For WMo (Cmmm), the strain along [001] under uniaxial stress is varied until the maximum zone-centre phonon frequency without LO shift is within 1 cm⁻¹ of 265 cm⁻¹. The runs use EAM in LAMMPS. The available settings are limited to -1.6, -0.8, 0, +0.8 and +1.6 %.

The first run, at 0 %, gives 267 cm⁻¹. The result lies above the target. With only one run the trend is unknown, so +1.6 % is tried next and gives 258 cm⁻¹. With the target bracketed by 0 % and +1.6 %, the next setting is +0.8 %. The result is 262 cm⁻¹. The target of 265 cm⁻¹ lies between the results for the neighbouring settings 0 % and +0.8 %. Neither result is within the tolerance, so the search ends without a match. The closest is 0 % at 267 cm⁻¹, and linear interpolation places the target near +0.32 %.